**A target elastic constant C11 among crystals of four elements**

The goal is to find, among 10 crystals of four elements, a crystal with an elastic constant C11 of 267 GPa. A deviation of 2 GPa is accepted. The elastic constant C11 of each candidate is computed separately with SevenNet-0 in SevenNet.

For each candidate, the volume per atom is already available from earlier calculations. These values are collected in the following table.

```
candidate           volume per atom (Å³)
CaFeCO2 (P4/mmm)                    11.0
Al3InC2O2 (P3m1)                    12.8
Al4Ni2PtRu (R-3m)                   13.1
LaLuAl2O6 (P4/mmm)                  10.5
LaAlPbO4 (I4mm)                     13.3
ErMn2AlAs (I4mm)                    16.5
Sr2InPO6 (Fm-3m)                    11.9
Mg2ZrTiO6 (P4/mmm)                  12.8
CsLaSn2O6 (P4/mmm)                  14.3
TiPbSeO2 (P4/mmm)                   16.4
```

Within crystals of four elements, the volumes per atom and elastic constants C11 from earlier results mostly move in opposite directions. A larger volume per atom thus points to a lower elastic constant C11. This guides which candidate is tried next.

Candidate one is LaAlPbO4. Its calculated elastic constant C11 is 207 GPa. The target is higher than this result. A candidate with a smaller volume per atom is therefore chosen. CaFeCO2, at 11.0 Å³, gives 267 GPa. This crystal meets the requirement. The search ends after two runs.